The question addressed is which pressure brings the isotopically pure lattice thermal conductivity at 300 K of NaCl (rock salt) to 8.41 W/(m K), within 0.60 W/(m K). Answers are obtained from PBEsol calculations carried out in GPAW 26.7.0. Within this study, a crystal can be evaluated at 0, 2, 4, 6 and 8 GPa only.

Starting at 8 GPa, one obtains 17.83 W/(m K). The initial calculation was made at an extreme setting and produced a value above the target. This leaves only settings on one side, and the search proceeds to 6 GPa, for which the result is 14.72 W/(m K).

A linear estimate from the last two runs places the target near 1.9 GPa. The closest setting available is 2 GPa, which yields 8.62 W/(m K). With 8.62 W/(m K) at 2 GPa, the target of 8.41 W/(m K) is met. The search required three runs.